The question here is at which biaxial strain in the (0001) plane the strain normal to the plane of Al5Cu5Ru2 (R3) reaches 1.381 %, to within 0.100 %. We answer it with PET-OMat-S calculations in UPET. The calculations can only be run at the following settings: -2, -1, +1 and +2 %.

At +1 %, the starting point, the calculation yields -0.681 %.

The result so far is too low. Since a crystal that is stretched in a plane usually gets thinner across it, the next setting should lie on the side that corrects this, so we ran -2 %, which gave 1.363 %.

This meets the target within the tolerance, and the search stops here. All together, two runs were made.